**Finding the pressure that gives K2ScTlBr6 (Fm-3m) the wanted effective hole mass**

At which pressure does the effective hole mass of K2ScTlBr6 (Fm-3m) reach 0.45 mₑ, within 0.01 mₑ? I ran PBEsol calculations in VASP 6.6.1 to find out. For this check, the available settings are 0, 2, 4 and 8 GPa, so the answer has to come from one of those.

The first calculation, at 0 GPa, gives 0.58 mₑ. The value from the first run is too high, and that run used the end setting of the range. So the only settings worth trying are on the opposite side. With 2 GPa the result is 0.50 mₑ. Drawing a straight line through the last two results puts the target near 3.3 GPa. I ran the nearest setting, 4 GPa, and got 0.44 mₑ. That meets the target of 0.45 mₑ within the tolerance. The search is finished.